For Pb6As3P (R-3m) we seek the biaxial strain in the (0001) plane that brings its mean nearest-neighbour distance to 2.937 Å, allowing a tolerance of 0.001 Å. The calculations are run with PBEsol in the unnamed plane-wave code. The settings at which a run can be made are 0, +0.5, +1 and +1.5 %, and none besides.

At 0 % the calculation gives 2.928 Å.

As the current value is too low and stretching a crystal usually moves its atoms apart, the search moves to +1 %. This gives 2.933 Å.

A linear estimate from the last two runs puts the target at roughly +1.80 %. The nearest setting we can use is +1.5 %, and there the result is 2.937 Å.

This lies within the tolerance, so we are finished after three runs.

The table that follows lists each run in turn, in the order in which it was made.

```
strain (%)	mean nearest-neighbour distance (Å)
0	2.928
1	2.933
1.5	2.937
```